At which thickness of a film with (0001) faces does MgSiO3 (R-3) have a minimum direct gap of 5.772 eV? A deviation of up to 0.020 eV is accepted. The search uses HSE06@PBE calculations run in GPAW 26.7.0. The geometries come from a prior relaxation with PBE. Runs are possible only at the following settings: 4.6, 9.1, 13.7 and 18.3 Å.

The search starts at 13.7 Å. The result is 5.714 eV. The value is too low. A single run cannot show the direction. So a second run is made at 18.3 Å, giving 5.769 eV. This value is within the tolerance around the target of 5.772 eV. The search is complete after two runs.